**The mean nearest-neighbour distance of InN (wurtzite) as a function of strain along [1-100] under uniaxial stress**

The aim was to find the strain along [1-100] under uniaxial stress at which the mean nearest-neighbour distance of InN (wurtzite) came to 2.167 Å, within 0.001 Å. The runs used r2SCAN in VASP 6.6.1. Only a fixed set of settings was available for the simulations: -1.5, 0, +1.5 and +3 %.

The initial run was made at 0 % and gave 2.163 Å. The value so far was too low. Since stretching a crystal usually moves its atoms apart, the next run used +1.5 %, which gave 2.167 Å. This settled it: +1.5 % gave 2.167 Å, meeting the target of 2.167 Å after two runs.